Which of the crystals that contain lutetium has the wanted maximum zone-centre phonon frequency without LO shift

The goal is to find which of 13 crystals that contain lutetium has a maximum zone-centre phonon frequency without LO shift of 625 cm⁻¹, within 20 cm⁻¹. The maximum zone-centre phonon frequency without LO shift is calculated with MACE-MPA-0 in MACE, one candidate at a time.

The table below lists the bulk modulus of each candidate. These values come from earlier calculations.

| candidate | structure | bulk modulus (GPa) |
|---|---|---|
| LuCo2SiGe | I4mm | 141.0 |
| LuTiSO2 | P4/mmm | 130.5 |
| LuGaO3 | C2/m | 132.2 |
| LuScO3 | C2/m | 141.3 |
| Lu2BiP | R-3m | 70.5 |
| Lu2BiSb | R-3m | 58.3 |
| LuGaIn2O6 | P-6m2 | 153.3 |
| Lu2GaInO6 | P-6m2 | 158.5 |
| LuTaO4 | Pc | 148.9 |
| LaLuSc2O6 | P-3m1 | 143.9 |
| LuSc2InN4 | P2/m | 183.9 |
| LuZnAlPd | F-43m | 103.4 |
| LuY2N3 | Immm | 158.5 |

Earlier results for crystals that contain lutetium show a trend. Those with a higher bulk modulus mostly have a higher maximum zone-centre phonon frequency without LO shift. We use this to guide the choice.

1. The search begins with Lu2GaInO6. Its maximum zone-centre phonon frequency without LO shift is 661 cm⁻¹.
2. The last result is above the target. So I looked for a lower bulk modulus. LuGaIn2O6 has a bulk modulus of 153.3 GPa and gives 637 cm⁻¹.

This crystal meets the target. No further candidates need to be checked.